## Searching crystals of two elements for a given density

There are 12 crystals of two elements to choose from, and the goal is a density of 10.07 g/cm³ within 0.40 g/cm³. Candidates are calculated in turn with PBE in the unnamed plane-wave code.

The mean atomic mass is already known for every candidate and is listed below.

```
candidate,mean atomic mass (u)
Cs3N (I4/mmm),103.18
NaH (WC type),12.00
Si3B (Cu3Au type),23.77
Fe2Pt (P6_3/mmc),102.26
Be3Te4 (I-42m),76.78
Cu3Au (Cu3Au type),96.90
BaTa3 (Cu3Au type),170.04
ZnTe (zinc blende),96.49
AlCu3 (Cmmm),54.41
VSn (R-3m),84.83
Ta2As3 (P-3m1),117.33
BaRu3 (Cu3Au type),110.13
```

For crystals of two elements, earlier results link a higher mean atomic mass to a higher density in most cases. This is used to pick the next candidate. For Cs3N, the first candidate, the result is 4.76 g/cm³. The result is below the target, so I moved to a crystal with a higher mean atomic mass, namely BaTa3 at 170.04 u. It gives 12.85 g/cm³. That is too high, so the next pick has a lower mean atomic mass: Ta2As3, with 117.33 u. It gives 10.07 g/cm³. That result is within the tolerance of the target, so this is the crystal the search was after.